Which pressure gives GeBiSb3S7 (P3m1) the lattice parameter a we want?

I want the lattice parameter a of GeBiSb3S7 (P3m1) to come to 3.9729 Å, within 0.0020 Å, and I search for the pressure that achieves this with rVV10 calculations in the unnamed plane-wave code. I can only run the calculations at 0, 0.5, 1 and 2 GPa, so the answer must be picked from these settings.

I begin with 0 GPa, which yields 3.9828 Å.

The current result is too high. I use the fact that pressure usually shortens the lattice parameters to choose the side, and run 0.5 GPa. The result is 3.9732 Å. The result lies within the tolerance, so I am done after two runs.